Electron affinity among films with (11-20) faces

Among 10 films with (11-20) faces, one is sought whose electron affinity equals 4.5 eV, to within 0.1 eV. Candidates are calculated one after another with PBE, using GPAW.

Previous calculations have established the band gap of each candidate, and these values are summarized in the table.

| candidate | crystal structure | film | band gap (eV) |
|---|---|---|---|
| MgCd2SeS2(11-20) | P3m1 | 4.2 Å | 2.394 |
| GeSn2Te2Se(11-20) | P3m1 | 4.3 Å | 0.917 |
| GaBAs2(11-20) | P3m1 | 3.7 Å | 1.360 |
| InAs(11-20) | wurtzite | 6.6 Å | 1.067 |
| CuCl(11-20) | wurtzite | 7.6 Å | 1.438 |
| Mg2Sn2BiAs3(11-20) | – | 9 Å, Bi at the surface | 0.371 |
| Ga3Sb2As(11-20) | P3m1 | 6.4 Å | 0.237 |
| InSb(11-20) | wurtzite | 7.0 Å | 0.752 |
| LiScS2(11-20) | R-3m | 5.5 Å | 1.040 |
| MgSiO3(11-20) | R3c | 9.8 Å | 3.367 |

The choice of candidates rests on earlier findings for films with (11-20) faces, according to which their band gaps and electron affinities mostly vary in opposite directions. The search begins with Mg2Sn2BiAs3(11-20), for which the calculation gives 4.2 eV. As the result is too low, Ga3Sb2As(11-20) is chosen next, its band gap of 0.237 eV being smaller. It produces 4.5 eV. The value lies within the tolerance of the target, and the crystal sought has been identified after two runs.